Crystals that contain sulfur: screening by volume per atom

Using rev-vdW-DF2 in VASP 6.6.1, candidates from 12 crystals that contain sulfur are calculated one after the other until one has a volume per atom within 0.400 Å³ of 31.434 Å³. For guidance, the table gives the known mean atomic mass of every candidate.

```
candidate   structure  mean atomic mass (u)
Ca3SO6         P2_1/m                 24.83
Pb6Te3Se2S       Pmm2                151.33
Re2WS6          P-6m2                 83.18
K2SnAs2S6         P-3                 49.01
WTeS           P6_3mc                114.50
Sn4TeS7           R3m                 68.91
TiWS4              Cm                 59.99
Cd2SO4           P2/c                 45.84
Hf2SeS3          P3m1                 88.69
MoSnSe2S2        P3m1                 72.79
ZrTiVS6          P3m1                 42.49
Zr2PtSe4S2       P3m1                 84.17
```

Guiding the choice: in earlier results for crystals that contain sulfur, those with a higher mean atomic mass mostly had a larger volume per atom.

For TiWS4, the first candidate, the calculated volume per atom is 18.222 Å³.

The result lies below the target, so the search moves to a higher mean atomic mass. Pb6Te3Se2S, at 151.33 u, gives 31.422 Å³.

Found it. This crystal meets the tolerance after two runs.